## Search over the biaxial strain in the (001) plane for a target minimum direct gap of YScSi2O7 (C2)

For YScSi2O7 (C2), the biaxial strain in the (001) plane giving a minimum direct gap of 4.57 eV (within 0.01 eV) is determined by a series of PBE runs in SIESTA. No settings other than -2, -1, 0, +1 and +2 % were considered in the runs.

The first calculation, at 0 %, results in 4.77 eV. Too high a value is obtained, so a second run is made at +1 % to establish the direction. The result is 4.69 eV. From the last two runs, a straight line suggests about +2.5 %. The closest setting available is +2 %, which yields 4.57 eV. With this, the tolerance is satisfied. In total, three runs were made.